**Tuning the mean nearest-neighbour distance of FeWO4 (P2/c) through the strain along [001] under uniaxial stress**

My goal was a mean nearest-neighbour distance of 1.8984 Å for FeWO4 (P2/c), within 0.0004 Å, by adjusting the strain along [001] under uniaxial stress. I did the calculations in VASP 6.6.1 at the PBEsol level. I can't choose the setting freely. The runs can be done at -2, -1, 0, +1 and +2 % and at no other values.

The first calculation was at 0 %. It came out at 1.8964 Å.

The value so far was too low. Since stretching a crystal usually moves its atoms apart, I knew which side to go to, and the next run at +2 % gave 1.9002 Å.

From a linear estimate based on the last two results, the target should lie near +1.1 %. I ran the closest available setting, +1 %, and got 1.8983 Å.

This meets the target of 1.8984 Å within the tolerance, and I ended the search after three runs.